Which share of Si replaced by Al gives ZrTiSi2 (P2_1/m) a density of states near the Fermi level of 0.44 states/eV per atom, within 0.01 states/eV per atom, is determined here by calculations with r2SCAN in the unnamed plane-wave code. Runs could be performed at 0, 6.25, 12.5 and 25 % and at no other settings.

At 6.25 %, the first run yields 0.36 states/eV per atom. With the result too low and no direction yet known, a second run is made at 0 %, giving 0.35 states/eV per atom.

On the opposite side, at 25 %, the value becomes 0.44 states/eV per atom, the previous step having gone the wrong way. The result falls within the tolerance, which concluded the search.